**Searching among crystals of space group Cm for a given Young's modulus**

This section searches 11 crystals of space group Cm for a Young's modulus of 95.26 GPa, with a tolerance of 4.00 GPa. The Young's modulus is calculated for each candidate in turn, with PBEsol in VASP 6.6.1. For each candidate, the volume per atom is already known from earlier calculations:

```
candidate     volume per atom (Å³)
YSc4InN6                      12.0
Mg2ZnHgS4                     22.4
AlGa2SbP2                     22.7
Al2Se2S                       23.4
Cd2SeS                        26.5
Zn3Al3As2PS3                  20.7
In2Se2S                       27.6
Al2Ga3Sb3As2                  26.3
Zn2SeS                        20.8
Cd4TeSeS2                     27.8
YAlGaInN4                     13.7
```

For crystals of space group Cm, earlier results suggest that the Young's modulus is mostly lower where the volume per atom is larger. The choice of candidates follows this trend. The first candidate is YSc4InN6, with a Young's modulus of 322.14 GPa. That is too high, so a crystal with a larger volume per atom comes next: Cd2SeS, whose volume per atom is 26.5 Å³. It gives 43.40 GPa. Joining the last two results with a straight line points to a volume per atom of roughly 23.8 Å³. Of those left, Al2Se2S, at 23.4 Å³, is nearest. It gives 49.97 GPa. Since the value is too low, the search turns to a smaller volume per atom, choosing Zn3Al3As2PS3 (20.7 Å³). It gives 97.50 GPa. Since the value is within the tolerance, this crystal is the answer, and no further crystals need to be checked.